The mean nearest-neighbour distance of MgF2 (rutile) should come to 1.9810 Å, within 0.0030 Å. The share of F replaced by H that achieves this is sought with PBE in GPAW. At 0, 37.5, 62.5, 75 and 100 % a run is possible, and at no other setting.

Starting at 75 % yields 1.9544 Å.

That is too low. One run cannot show which way to go, so a second one follows at 37.5 %. It gives 1.9792 Å.

Close enough to 1.9810 Å. The search stops after two runs.